# Screening maximum zone-centre phonon frequencies without LO shift of crystals that contain silicon

Using SevenNet-l3i5 in SevenNet 0.13.0, candidates from 15 crystals that contain silicon are calculated one after the other until one has a maximum zone-centre phonon frequency without LO shift within 30 cm⁻¹ of 504 cm⁻¹. The table below collects the mean nearest-neighbour distance of each candidate, known from previous calculations.

```
candidate       structure  mean nearest-neighbour distance (Å)
CdCu2SiS4          Pmn2_1                                2.247
Pd3PtSiGe3             Pm                                2.509
RuWSi3Ge             P4mm                                2.628
WSi2PbO8             Pmmm                                1.901
NiPd3Ru2Si3            Pm                                2.408
Ru2SiAs           Heusler                                2.598
YVSi2              Pmc2_1                                2.557
FeRu2Si           Heusler                                2.561
ZrV3Si2Ge2             Pm                                2.484
NiPt7Si4Ge4            Pm                                2.443
Si5Ge6Sn               C2                                2.440
Zr2HfSiO8            Pmmm                                1.984
SrZrCu4Si4           P4mm                                2.483
Si2Ge2PbC            Imm2                                2.124
CoPtSi       half-Heusler                                2.392
```

Earlier results for crystals that contain silicon show that those with a larger mean nearest-neighbour distance mostly have a lower maximum zone-centre phonon frequency without LO shift. This guides the choice among the candidates. For WSi2PbO8, the first candidate, the calculated maximum zone-centre phonon frequency without LO shift is 847 cm⁻¹. Too high. Next is CdCu2SiS4, which has a larger mean nearest-neighbour distance (2.247 Å), giving 487 cm⁻¹. Found it. This crystal meets the tolerance after two runs.